Co3Ni2Si10 (C2/m): setting the volume per atom by changing the strain along [001] under uniaxial stress

This search looks for the strain along [001] under uniaxial stress at which the volume per atom of Co3Ni2Si10 (C2/m) comes to 12.684 Å³, within 0.010 Å³. Each run uses r2SCAN in the unnamed code. Only the values -2, -1, 0, +1 and +2 % can be sampled in the calculations.

A first run at 0 % yields 12.617 Å³. The value is too low at this point. We moved to +1 %, since stretching a crystal usually gives it more volume. The new value is 12.685 Å³. The value is within the tolerance. No further runs are needed. The search took two runs. Interpolation between the runs gives about +0.99 % for a value of exactly 12.684 Å³.